Matching a target maximum zone-centre phonon frequency without LO shift among crystals that contain strontium

Using PBEsol in Quantum ESPRESSO 7.5, we calculate the maximum zone-centre phonon frequency without LO shift of 16 crystals that contain strontium one after another until one reaches 771 cm⁻¹ within 30 cm⁻¹.

For each candidate, the volume per atom is known from earlier calculations and appears in the table below.

| candidate | volume per atom (Å³) |
|---|---|
| SrCaO4 (I422) | 12.389 |
| SrMg2N2 (P-3m1) | 14.225 |
| BaSrZr2O6 (Pmm2) | 14.368 |
| SrSe (rock salt) | 29.724 |
| SrHfO3 (Imma) | 13.512 |
| SrMg2Sb2 (P-3m1) | 29.516 |
| SrCdF4 (P4/nmm) | 14.362 |
| Sr2AuAs (Heusler) | 26.432 |
| Sr3AsCl3 (Pm-3m) | 31.118 |
| BaSrF4 (P4/mmm) | 17.685 |
| BaSrH4 (P4/mmm) | 18.248 |
| Sr2TiO4 (I4/mmm) | 13.387 |
| BaSrHf2O6 (I-42m) | 13.965 |
| SrZnAsF (P4/nmm) | 18.624 |
| SrAg2Se2 (P-3m1) | 23.703 |
| SrBi2O6 (P-31m) | 16.011 |

We rely on earlier results for crystals that contain strontium, in which a larger volume per atom mostly accompanies a lower maximum zone-centre phonon frequency without LO shift, to select among the candidates.

We start with SrSe, whose maximum zone-centre phonon frequency without LO shift comes out at 137 cm⁻¹. Since the result is too low, the next candidate has a smaller volume per atom. For BaSrZr2O6 (14.368 Å³), we obtain 750 cm⁻¹. This crystal therefore matches the target of 771 cm⁻¹, and the search stops after two runs.